For CdSe (wurtzite), which share of Se replaced by Te gives a maximum zone-centre vibration frequency of 148 cm⁻¹ within 2 cm⁻¹? Calculations with PBEsol in VASP answer this. The run grid is fixed at 0, 25, 50, 75 and 100 %. Points between these settings cannot be run.

Start at 25 %. Result: 180 cm⁻¹.
Too high, and one point cannot show the trend. Second run at 75 %: 169 cm⁻¹.
The last step went the right way but not far enough. Next is 100 %, further on. It gives 148 cm⁻¹.
The target was 148 cm⁻¹. This result is within the tolerance, so the search stops.

The runs above are summarized in the table below, oldest first.

```
share replaced (%)  max. vibration at Γ (cm⁻¹)
25                                         180
75                                         169
100                                        148
```